**Biaxial strain in the (010) plane required for a given mean nearest-neighbour distance of ZnBeTeSe (Pmm2)**

Target: a mean nearest-neighbour distance of 2.3506 Å for ZnBeTeSe (Pmm2), within 0.0020 Å. Variable: biaxial strain in the (010) plane. Method: r2SCAN in the unnamed code. For this search, runs are limited to -3, -2, -1 and 0 %.

Run 1 is made at 0 %. Result: 2.3851 Å. With the result too high, the search turns to the side indicated by physics: stretching a crystal usually moves its atoms apart. Accordingly, −2 % is run next and returns 2.3611 Å.

A straight line through the two latest results gives about −2.9 %. The nearest setting that can be used is −3 %. It gives 2.3501 Å. The value is within the tolerance. The search ends.